### Tuning the lattice parameter c of GaInCu2O4 (P-3m1) through the share of Ga replaced by Sc

The question here is at which share of Ga replaced by Sc the lattice parameter c of GaInCu2O4 (P-3m1) reaches 11.46 Å, within 0.01 Å, and we answer it with PBEsol calculations in VASP. Now, runs can be done at 0, 33.3, 66.7 and 100 %, but not at any other setting.

We start at 100 %, which gives 11.44 Å. An extreme setting was tried first, and its value is too low. The search therefore moves to the remaining side, starting with 33.3 %, which yields 11.51 Å.

From the last two runs, a straight line suggests about 81 %. So 66.7 % is next, being the nearest we have, and it comes out at 11.46 Å. That is within the tolerance of the target, so the search stops here.